# Which of the crystals of three elements has the wanted basal-plane phonon-limited resistivity at 300 K

Problem: which of 12 crystals of three elements has a basal-plane phonon-limited resistivity at 300 K of 12.5 μΩ cm, within 2.0 μΩ cm? I calculate the basal-plane phonon-limited resistivity at 300 K with PBEsol in the unnamed code, one candidate at a time. Earlier calculations give the Drude plasma energy of each candidate, as listed below.

```
candidate,structure,Drude plasma energy (eV)
Ru3WSi2,P4/mmm,5.57
Y3Zn2Au,P4/mmm,3.43
Ta2AgRu,I4/mmm,5.79
Al2CuPt,P3m1,6.44
NbIrRu2,P4/mmm,7.37
InNi2Cu,I4/mmm,5.98
YPd2Si2,I4/mmm,5.42
ZrTaSi2,R-3m,4.39
TaNb2Mo3,P4/mmm,8.05
ZrHfC2,P4/mmm,3.25
NbRuGe,P-6m2,5.52
ZrWC2,P-6m2,3.48
```

I choose using a trend from earlier results for crystals of three elements: where the Drude plasma energy is higher, the basal-plane phonon-limited resistivity at 300 K is mostly lower.

For NbRuGe, my first candidate, I obtain 30.4 μΩ cm.

The value is too high, so the next candidate is TaNb2Mo3, with a higher Drude plasma energy of 8.05 eV. It yields 4.3 μΩ cm.

I draw a straight line through the last two results. It meets the target at a Drude plasma energy near 7.26 eV, so I take NbIrRu2, with 7.37 eV, and get 10.5 μΩ cm.

This crystal is the answer, and I need no further candidates.